We asked at which strain along [0001] under uniaxial stress the minimum direct gap of ScAlInN3 (P3m1) reaches 2.14 eV, to within 0.01 eV, and answered this with WC calculations in Elk 10.4.9. All structures were taken from an earlier relaxation with PBEsol. Runs could be performed only at 0, +1, +2 and +3 %.

We started at 0 %, which gives 2.21 eV. Because the first run was made at an extreme setting and its value came out too high, the search can move in one direction only. With +1 %, the result is 2.13 eV. With this, the target of 2.14 eV is met within the tolerance, and the search is finished after two runs. If one interpolates between the runs, 2.14 eV is reached exactly at roughly +0.87 %.